This search asks which biaxial strain in the (001) plane gives Hf2NiRu (P4/mmm) a mean nearest-neighbour distance of 2.740 Å, within 0.001 Å. The calculations are done with PET-OMAD-S in UPET. Runs can be done at -1, 0, +1 and +2 %, but not at any setting in between or beyond.

We start at +2 % and get 2.766 Å. Physics helps here: stretching a crystal usually moves its atoms apart. As the current value is too high, we move to 0 %. The result is 2.749 Å. A linear estimate from the last two runs points to about -1.1 %. We use -1 %, the nearest setting we can run, and obtain 2.740 Å. That is close enough to the target of 2.740 Å, so the search ends after three runs.